Candidate by candidate, PBEsol calculations in Elk 10.4.9 test 11 crystals that contain zirconium for a density of states near the Fermi level within 0.020 states/eV per atom of 0.821 states/eV per atom. All calculations start from crystal structures that PBE has already relaxed. The search can draw on the mean atomic mass, known for all candidates and listed below.

| candidate | mean atomic mass (u) |
|---|---|
| ZrVW (Imma) | 108.67 |
| ZrTaC (P3m1) | 94.73 |
| ZrMoN2 (R-3m) | 53.80 |
| Zr4H5 (P-42m) | 41.10 |
| ZrSi (Cmmm) | 59.65 |
| ZrNb2N3 (I4/mmm) | 53.18 |
| ZrTiN2 (P4/mmm) | 41.78 |
| ZrVN2 (P-6m2) | 42.55 |
| ZrRuN2 (P-6m2) | 55.08 |
| ZrVMn (Imma) | 65.70 |
| ZrTiN2 (R-3m) | 41.78 |

The search draws on a trend in earlier results for crystals that contain zirconium. Those with a higher mean atomic mass mostly show a higher density of states near the Fermi level.

ZrTaC goes first, with a density of states near the Fermi level of 1.013 states/eV per atom. That is too high, so we pick a crystal with a lower mean atomic mass: ZrVMn, with 65.70 u. It gives 0.834 states/eV per atom. This is the crystal the search is after, found after two runs.